Finding the share of Nb replaced by Cr that gives TaNbN2 (P-6) the lattice parameter c we want

At what share of Nb replaced by Cr does the lattice parameter c of TaNbN2 (P-6) reach 5.79 Å, to within 0.01 Å? In this example we answer that question with PBEsol calculations in VASP 6.6.1. Each calculation has to use one of the settings listed here: 0, 33.3, 66.7 and 100 %.

At 66.7 %, the first run comes out at 5.65 Å. The value is too low, but with only one run we do not yet know which direction to take. A second run at 33.3 % gives 5.71 Å.

Since the last step did not go far enough, we carry on in the same direction to 0 % and obtain 5.79 Å. That falls within the tolerance, and the search is complete.